The task is to find a crystal with a density of 4.59 g/cm³, within 0.08 g/cm³, among 11 crystals that contain rubidium. Each candidate is calculated separately with PBEsol in VASP. The table below lists the mean atomic masses of the candidates, which are already known.

| candidate | structure | mean atomic mass (u) |
|---|---|---|
| RbTi2PC | P4mm | 45 |
| CsRbInAgCl6 | F-43m | 65 |
| Cs3RbO4 | C2 | 69 |
| CsRbNa2Be2F8 | P3 | 31 |
| Rb4I3Br | Pm-3m | 100 |
| Rb2PdF6 | Fm-3m | 43 |
| CsRbPt3S4 | Fmm2 | 104 |
| RbNaO2 | Pmmn | 35 |
| Rb2PdCl6 | Fm-3m | 54 |
| Cs3RbF4 | Im-3m | 70 |
| RbGeI3 | R3m | 108 |

Among crystals that contain rubidium, a higher mean atomic mass has mostly gone with a higher density in earlier results. The search uses this to choose among the candidates.

For Rb2PdCl6, the first candidate, the calculation yields 3.42 g/cm³. The next candidate, Cs3RbF4, has a higher mean atomic mass of 70 u, since the last result was too low. It gives 5.23 g/cm³. By a linear estimate from the last two results, the target corresponds to a mean atomic mass near 64 u. The closest remaining candidate is CsRbInAgCl6 (65 u), which yields 3.92 g/cm³. The last two results define a straight line. It reaches the target at a mean atomic mass of roughly 68 u, so Cs3RbO4, at 69 u, is next. Its value is 4.64 g/cm³. This lies within the tolerance. This crystal is the one that was sought.